## Selecting one of the crystals that contain magnesium by its band gap

The question is which of the 12 crystals that contain magnesium reaches a band gap of 5.1 eV within 0.1 eV. Each candidate gets its own calculation with WC in Quantum ESPRESSO 7.5. Before these calculations, all crystal structures had been relaxed with PBE.

The mean atomic mass of each candidate is already known:

| candidate | mean atomic mass (u) |
|---|---|
| Mg5SeS4 (R3m) | 32.87 |
| CaMgAl8Co2 (Cmmm) | 33.18 |
| MgZn3O4 (Pm) | 35.56 |
| MgTiO3 (R-3) | 24.03 |
| Mg2HgSn2S5 (I4/mmm) | 64.69 |
| MgZn2Cu2O5 (R3m) | 36.22 |
| MgZn2O3 (Cm) | 33.84 |
| MgHgS2 (P3m1) | 72.25 |
| Mg3P2O8 (P2_1/c) | 20.22 |
| MgV2O6 (C2/m) | 24.69 |
| Mg3AlBS6 (Pmn2_1) | 27.55 |
| MgTa2O6 (P4_2/mnm) | 53.58 |

For crystals that contain magnesium, earlier results link mean atomic mass and band gap. A higher mean atomic mass usually comes with a smaller band gap. The next candidate is chosen on this basis.

1. Mg2HgSn2S5 goes first and gives 0.0 eV.
2. Since this falls short of the target, the search moves to a lower mean atomic mass. Mg3P2O8 has 20.22 u and gives 5.1 eV.

This crystal is the one sought. No further candidates need checking.